Among 11 crystals that contain aluminium, the workflow seeks one with a band gap within 0.10 eV of 2.73 eV, calculating the band gap with PBE in the unnamed code for one candidate at a time. The formation energy of every candidate is known from earlier calculations and is listed below.

| candidate | structure | formation energy (eV/atom) |
|---|---|---|
| YAl6GaO12 | P1 | -2.834 |
| Al5GaAs6 | C2/m | -0.196 |
| AlWN2 | Cm | -0.475 |
| AlCu3 | P-3m1 | -0.047 |
| NbAlPb2O6 | I4mm | -2.121 |
| Y4AlGaN6 | Cm | -1.224 |
| CrAlCoSb | P2_1 | 0.049 |
| TaAlPb2O6 | Fm-3m | -2.186 |
| YAl3N4 | Cmmm | -1.078 |
| AlGa5N6 | P31m | -0.597 |
| LaAl3Hg | I4mm | -0.395 |

Within crystals that contain aluminium, candidates with a higher formation energy have mostly shown a smaller band gap in earlier results, which directs the selection. Starting with NbAlPb2O6, the result is 2.60 eV. Next, with a lower formation energy: TaAlPb2O6 (-2.186 eV/atom), giving 2.74 eV. This is the crystal being looked for. The search ends after two runs.